## Selection among crystals that contain copper by formation energy

This entry searches 10 crystals that contain copper for a formation energy of −0.39 eV/atom. A deviation of 0.09 eV/atom is accepted. Each candidate is calculated in turn with r2SCAN in the unnamed plane-wave code.

The table below lists one value per candidate. That value is the mean nearest-neighbour distance, taken from earlier calculations.

| candidate | structure | mean nearest-neighbour distance (Å) |
|---|---|---|
| ZnCuAgPt | Pmm2 | 2.5958 |
| NiCuPd4Sn2 | Pmmm | 2.6954 |
| ThRbCuS3 | Cmcm | 2.5913 |
| AlCuAu2 | I-4m2 | 2.6988 |
| CuInS2 | I-42d | 2.3557 |
| Y4Cu4Se3SO4 | I4mm | 2.3277 |
| Y3Mg3CuAg2 | Amm2 | 2.8558 |
| YSc2Cu3O6 | C2/m | 1.9059 |
| Cu2AgRh | Heusler | 2.5949 |
| Zr3Al3NiCu2 | P-62m | 2.5710 |

Earlier results for crystals that contain copper show a trend. Those with a larger mean nearest-neighbour distance mostly have a higher formation energy. This guides the choice of candidate.

The search starts with YSc2Cu3O6. The result is −2.59 eV/atom. The value is too low. The search moves to a larger mean nearest-neighbour distance. For ThRbCuS3, with 2.5913 Å, the result is −1.72 eV/atom. The target is higher. Hence Y3Mg3CuAg2 is tried, whose mean nearest-neighbour distance is larger at 2.8558 Å. Its value is −0.07 eV/atom. The linear estimate from the last two results is a mean nearest-neighbour distance of roughly 2.8045 Å. AlCuAu2, with 2.6988 Å, is the closest of those left, and its result is −0.25 eV/atom. This is above the target. The next candidate should have a smaller mean nearest-neighbour distance. The choice is NiCuPd4Sn2 (2.6954 Å), which gives −0.34 eV/atom. This result meets the target of −0.39 eV/atom. The search ends with this crystal.